Our goal is a volume per atom of 15.1 Å³, within 2.0 Å³, among 13 crystals of space group Pm-3m. We compute the volume per atom of one candidate after another with PBE in VASP. The mean atomic mass is known for all candidates. The table collects it.

| candidate | mean atomic mass (u) |
|---|---|
| Lu3BeH3 | 76.7 |
| Zr3SiO8 | 35.8 |
| Mg3ZrN3 | 29.5 |
| Sc3PdRu | 68.5 |
| HgPt3Ru | 177.4 |
| RbTi6 | 53.2 |
| Hf4H3 | 102.4 |
| InCd3O | 93.6 |
| Be3CuTe | 43.6 |
| Cs4C | 108.7 |
| K3Ca3Se | 45.2 |
| Nb3C2 | 60.5 |
| Ga4O | 59.0 |

The choice follows a trend seen in earlier results for crystals of space group Pm-3m. Those with a higher mean atomic mass mostly have a larger volume per atom.

First we calculate Sc3PdRu, which gives a volume per atom of 23.7 Å³.

That is too high, so we turn to a crystal with a lower mean atomic mass: K3Ca3Se, with 45.2 u. It gives 52.2 Å³.

Contrary to the rule of thumb, K3Ca3Se takes us further from the target. Clearly, the mean atomic mass is not all that counts. Since the value lies above the target, we move to a lower mean atomic mass and take Zr3SiO8, at 35.8 u. It yields 10.5 Å³.

A linear estimate from the last two results points to a mean atomic mass of about 36.8 u. We take Be3CuTe, at 43.6 u the closest remaining candidate, and obtain 14.9 Å³.

That value matches the target, 15.1 Å³, and the search ends after four runs.